At what biaxial strain in the (001) plane does Si2Ge3Sn (Imm2) reach an in-plane stress of 1.51 GPa, to within 0.30 GPa? Calculations with PBE in CP2K can settle this. The settings available are -2.4, -1.2, +1.2 and +2.4 %. No other values can be run.

I started at -2.4 %, which gives -3.13 GPa. At this point the result is too low. The physics helps here: more stretching needs more tensile stress. So -1.2 % is the sensible next step, and it returns -1.50 GPa.

The linear estimate through the last two runs is about +1.0 %. Running the nearest setting, +1.2 %, gives 1.35 GPa. That is within the tolerance, so the search stops here.